The workflow varies the thickness of a film with (110) faces for GaSb (zinc blende). It stops when the calculated mean nearest-neighbour distance is within 0.0004 Å of 2.6156 Å. All runs use LDA in VASP. Only the settings 4.3, 8.6, 12.8 and 17.1 Å are available for runs.

The first run is at 8.6 Å. It gives 2.6136 Å.

Since the value is too low, the setting has to change. Which way to change it is unknown after one run. The run at 17.1 Å gives 2.6154 Å. The result matches the target of 2.6156 Å within the tolerance. No further runs are needed.